This section searches for the biaxial strain in the (110) plane at which BaS3 (P-42_1m) has a minimum direct gap of 1.33 eV, within 0.01 eV. The runs use PBEsol in Quantum ESPRESSO 7.5. Results are available for -3, -2, -1 and 0 %, and nowhere in between.

First, at −2 %: 1.24 eV.

The value is below the target. With only one run, the direction is not yet known, so 0 % is tried next and gives 1.33 eV.

This is within the tolerance, so the search ends here.